Searching over the pressure for a target mean nearest-neighbour distance in TiSi2 (Fddd)

For TiSi2 (Fddd), which pressure gives a mean nearest-neighbour distance of 2.526 Å, to within 0.001 Å? Calculations with PBE, run in CP2K, will tell us. The set of available settings is limited to 0, 1.5, 3 and 4.5 GPa.

At 0 GPa, the first calculation gives 2.540 Å.

The current value is too high, and pressure usually brings the atoms closer together. This points towards 3 GPa, where the result is 2.526 Å. That is within the tolerance, so the search finishes after two runs.